Target: a band gap of 1.04 eV for AlSb (zinc blende), within 0.01 eV. I vary the shear strain between [110] and [001] and calculate with LDA, using VASP 6.6.1. My choice is limited to 0, +0.75, +1.5 and +2.25 %.

The first run, at +0.75 %, gives 1.08 eV. That is above the target. I cannot yet tell the direction, so I run +1.5 % as well. Result: 1.04 eV. That meets the target of 1.04 eV, and I end the search.